### Which thickness of a film with (111) faces gives Li2O (antifluorite) the minimum direct gap we want

Using revPBE in FLEUR, we look for the thickness of a film with (111) faces at which Li2O (antifluorite) reaches a minimum direct gap of 3.02 eV, allowing 0.01 eV either way. Before these calculations, all structures were relaxed with PBE. Runs can only be done at the following settings: 5.3, 10.7, 16 and 21.4 Å.

At 16 Å, the first calculation gives 3.16 eV. That is too high, and from one run we cannot tell which way to go, so the second run is at 10.7 Å. It gives 3.14 eV. The step helped but did not get us there, so we push on to 5.3 Å, which gives 3.02 eV. This is close enough to the target of 3.02 eV, which ends the search after three runs.